The task in this entry is to find the biaxial strain in the (010) plane at which the density of TiWO5 (Pmn2_1) comes to 5.606 g/cm³, with a tolerance of 0.008 g/cm³. I use PBEsol in Quantum ESPRESSO. Only the settings -1, -0.5, 0, +0.5 and +1 % are open to calculation.

Beginning with 0 %, I get 5.685 g/cm³. The value so far is too high. Since stretching a crystal usually lowers its density, I move to +1 %, which gives 5.604 g/cm³. The result falls inside the tolerance, and I stop the search at this point.